For Y3ZnTlP4 (P-43m), the density should be 4.204 g/cm³, within 0.010 g/cm³. Which pressure gives this? PET-OMAD-S calculations in UPET 0.3.1 are used to find out. The choice of setting is limited to 0, 1, 2 and 3 GPa.

At 1 GPa, the first run gives 4.304 g/cm³. At this point the value is too high. The next setting follows from a known fact: pressure raises the density. So we take 0 GPa. This gives 4.203 g/cm³. The value lies within the tolerance, so we stop.